This search covers 12 crystals that contain arsenic. It looks for an effective electron mass of 0.045 mₑ, within 0.010 mₑ. Each run is an LDA calculation in GPAW 26.7.0 for a single candidate. The band gap of each candidate is known from earlier calculations. The values are listed below.

```
candidate	band gap (eV)
Ca2AsBr (R-3m)	1.121
WAs2O7 (P2_1/c)	2.619
Al2In3BAs6 (Cm)	0.301
Al4AsP3 (I-42m)	1.255
BAs (zinc blende)	1.112
Pb3AsPO8 (R3m)	3.044
Ba3Sn2As4 (P2_1/c)	0.596
Mg6SbAs3 (Cm)	0.594
B4SbAsP2 (Pmm2)	0.639
Al4As3P (P3m1)	1.542
LuAsO4 (I4_1/amd)	3.770
AlB3As2N2 (Pmm2)	0.316
```

The choice of candidates relies on earlier results for crystals that contain arsenic. There, the effective electron mass mostly rises with the band gap. Those with a larger band gap mostly have a larger effective electron mass.

The search starts with Al4As3P. The calculated effective electron mass is 0.343 mₑ.

The last result is too high. A crystal with a smaller band gap is next. This is Al2In3BAs6, with a band gap of 0.301 eV. It gives 0.045 mₑ.

This is the crystal looked for. The search concludes.